At what pressure does the mean nearest-neighbour distance of CuAgO4 (Amm2) reach 1.9481 Å, within 0.0005 Å? Calculations with PET-MAD-S 1.6 in UPET 0.3.1 are used to answer this. Calculations are available only at 0, 2.5, 5 and 7.5 GPa.

We start at 0 GPa, which gives 1.9372 Å. With the extreme setting already giving too low a value, only settings in one direction are left to test. Next is 2.5 GPa, with a result of 1.9417 Å. A straight line through the two latest runs meets the target at roughly 6.1 GPa. The next run is therefore at 5 GPa, the nearest available setting, giving 1.9439 Å. The last step went in the right direction but not far enough, so the next run is at 7.5 GPa. It gives 1.9479 Å. With this result inside the tolerance, the search is complete after four runs.